### Finding the biaxial strain in the (0001) plane that gives Mg2Zn3O5 (R3m) the wanted mean nearest-neighbour distance

The goal is a mean nearest-neighbour distance of 2.0070 Å for Mg2Zn3O5 (R3m), within 0.0006 Å. We change the biaxial strain in the (0001) plane and calculate the mean nearest-neighbour distance with PET-OMat-S, using UPET. The available settings are 0, +0.8, +1.6 and +2.4 %. No other values can be used.

First we calculate at 0 %. This gives 1.9980 Å. So far the result is too low. We use a known fact here: stretching a crystal usually moves its atoms apart. This points to +0.8 %, which gives 2.0026 Å. A straight line through the last two points crosses the target near +1.57 %. The closest setting we can run is +1.6 %. It gives 2.0067 Å. This is close enough to 2.0070 Å. We stop after three runs.

The next table shows every run described above, in order.

| strain (%) | mean nearest-neighbour distance (Å) |
|---|---|
| 0 | 1.9980 |
| 0.8 | 2.0026 |
| 1.6 | 2.0067 |